This section describes a search: at which thickness of a film with (111) faces does the electron affinity of CaF2 (fluorite) come to 1.40 eV, within 0.01 eV? The calculations were done with PBE, using Quantum ESPRESSO 7.5. For this question the available settings are 6.3, 9.4, 12.5 and 15.7 Å. Intermediate values cannot be run.

We start at 6.3 Å and obtain 1.50 eV.
Because the first run already sat at the end of the range and came out too high, every remaining setting lies on one side of it. We therefore continued with 12.5 Å and obtained 1.42 eV.
The last step went the right way but not far enough, so we go on to 15.7 Å. It gives 1.40 eV.
That is close enough to the target of 1.40 eV, and the search stops after three runs.